Here we search for the pressure that brings the volume per atom of HfTiSi4 (F222) to 14.645 Å³, to within 0.050 Å³. Each trial is a calculation with PET-OMat-S in UPET. Only 0, 2.5, 5 and 7.5 GPa are available as settings for the runs, and any answer must be chosen from among them.

We begin with a first run at 0 GPa, which gives 15.269 Å³. With a value that is too high, we can use what physics tells us to pick the next setting. In this case pressure lowers the volume per atom, which points toward 2.5 GPa, and that setting gives 14.994 Å³. A linear estimate from the last two runs points to roughly 5.7 GPa. The nearest setting we can use is 5 GPa, which gives 14.739 Å³. That step helped, though not enough. Going further, to 7.5 GPa, we get 14.503 Å³. The target 14.645 Å³ lies between the results for 5 GPa and 7.5 GPa, which are neighbouring settings, yet neither result falls within the tolerance. The closer of the two is 5 GPa, with 14.739 Å³. A straight line between the two results would reach the target at about 6.0 GPa.